At what pressure does the density of AlCu2Ag (F-43m) come to 8.241 g/cm³, within 0.020 g/cm³? To answer this, we ran calculations with PBEsol in VASP at a sequence of settings. The calculations could only be carried out at 0, 1.5, 3 and 6 GPa, so the answer has to be read from these settings.

We began at 0 GPa and obtained 8.065 g/cm³. The value obtained so far was too low, and since pressure raises the density, the search moved to 3 GPa, which gave 8.234 g/cm³. This lies within the tolerance, so the search ended here after two runs.